## Which of the crystals that contain hafnium has the required mean nearest-neighbour distance

Target: a mean nearest-neighbour distance of 1.831 Å, within 0.020 Å, among 9 crystals that contain hafnium. Candidates were calculated one by one with vdW-DF-cx in SIESTA 5.4.2.

Each candidate's mean atomic mass, already known, is given below.

```
candidate           mean atomic mass (u)
ZrHfPb2O6 (I4mm)                    78.0
BaSrHf2O6 (Amm2)                    67.8
HfSi2O6 (C222)                      36.7
ZrHfO4 (I4_1/a)                     55.6
ZrHfO4 (Pc)                         55.6
ZrHfTiSiO8 (Pmm2)                   39.5
HfPtSi (Pnma)                      133.9
HfTi2Pb3O9 (P-3m1)                  69.3
HfW3C2 (P6_3/mmc)                  125.7
```

Among earlier results for crystals that contain hafnium, those with a higher mean atomic mass mostly have a larger mean nearest-neighbour distance, which guides the choice here.

First up is HfPtSi: its mean nearest-neighbour distance comes out at 2.558 Å. That is too high, so next is a crystal with a lower mean atomic mass: HfSi2O6, at 36.7 u. It gives 1.669 Å. The result is below the target, so we moved to ZrHfO4 (I4_1/a), whose mean atomic mass is higher at 55.6 u. It gives 2.067 Å. A linear estimate from the last two points suggests a mean atomic mass near 44.4 u. The closest remaining candidate is ZrHfTiSiO8, at 39.5 u, giving 1.841 Å. So this is the one, and the search is complete after four runs.